## Finding a crystal with a given longitudinal speed of sound among crystals that contain gallium

The question here is which of 14 crystals that contain gallium has a longitudinal speed of sound of 4.591 km/s, to within 0.200 km/s. We calculate the longitudinal speed of sound for one candidate at a time with PBEsol in the unnamed plane-wave code. From previous calculations, the volume per atom of each candidate is as follows.

| candidate | structure | volume per atom (Å³) |
|---|---|---|
| AlGa3Sb3P | Pmm2 | 26.33 |
| Al4GaIr5 | P4/mmm | 13.44 |
| La3GaO | Pm-3m | 24.12 |
| GaSb | rock salt | 23.13 |
| AlGaIn2S6 | R3 | 19.68 |
| Ga2CuAgSe4 | I-4 | 22.86 |
| Al2Ga3InAsN5 | P3 | 13.12 |
| GaIn2Bi3 | Imm2 | 35.77 |
| Al4GaN5 | I-4 | 10.66 |
| GaSb | zinc blende | 28.53 |
| GaInAs2 | P-4m2 | 25.35 |
| Sc2AlGaO6 | P-6m2 | 10.64 |
| Al2Ga2Sb2PN | P2 | 21.00 |
| Al2GaInSb4 | P-4m2 | 30.28 |

In earlier work on crystals that contain gallium, the longitudinal speed of sound has generally been lower where the volume per atom is larger, so we pick candidates with that in mind.

The first candidate is GaInAs2, and its longitudinal speed of sound comes out as 4.369 km/s. This is below the target, so we move to a crystal with a smaller volume per atom, namely La3GaO (24.12 Å³), which gives 4.252 km/s. For La3GaO, the result moves away from the target, which the rule of thumb did not lead us to expect. Other factors besides the volume per atom must play a part, so the search goes on. Since the value is too low, a crystal with a smaller volume per atom comes next. That is Ga2CuAgSe4, at 22.86 Å³, and it yields 4.144 km/s. With Ga2CuAgSe4, the result moves further from the target rather than closer, so the volume per atom alone cannot guide the search. We keep going. Since the value is too low, a crystal with a smaller volume per atom comes next. That is Al2Ga2Sb2PN, at 21.00 Å³, and it yields 4.658 km/s. This crystal is the one sought, which ends the search after four runs.